Screening crystals that contain zinc for a prescribed minimum direct gap

The question to be answered is which of 13 crystals that contain zinc has a minimum direct gap of 1.98 eV, within 0.20 eV. The minimum direct gap is calculated for one candidate at a time with PBE+D3(BJ) in SIESTA. Earlier calculations give the formation energy of the candidates, which is tabulated below.

| candidate | structure | formation energy (eV/atom) |
|---|---|---|
| MgZn3Te4 | Pmm2 | -0.3527 |
| Mg3Zn2S5 | Immm | -1.3514 |
| ZnSnN2 | R-3m | -0.0380 |
| ZnHgS2 | P3m1 | -0.5764 |
| ZnCd3Cl8 | C2/m | -1.2437 |
| ZnHgSeS | P3m1 | -0.4462 |
| CaZnSi2O6 | C2/c | -2.7536 |
| Zn2Cd2SeS3 | P3m1 | -0.7369 |
| Zn6Te4SeS | C222 | -0.3827 |
| Mg3ZnO4 | Cmmm | -2.5530 |
| MgZn3TeS3 | P3m1 | -0.8239 |
| Zn3CdO4 | P-43m | -1.4411 |
| Ca2ZnF6 | Immm | -3.4849 |

Earlier results for crystals that contain zinc show that those with a higher formation energy mostly have a smaller minimum direct gap. This is used to guide the choice of the next candidate.

Ca2ZnF6 is calculated first. The result is 5.42 eV.

Since the result exceeds the target, the next candidate should have a higher formation energy. Zn3CdO4 is chosen (-1.4411 eV/atom), and 0.48 eV is obtained.

Since the result falls short of the target, the next candidate should have a lower formation energy. Mg3ZnO4 is chosen (-2.5530 eV/atom), and 3.38 eV is obtained.

On the basis of the results obtained and the rule used to guide the search, the required crystal is expected to have a formation energy between -2.5530 eV/atom and -1.4411 eV/atom. None of the candidates not yet calculated falls within this interval. The closest value found is that of Mg3ZnO4, 3.38 eV, and the search is therefore ended after three runs.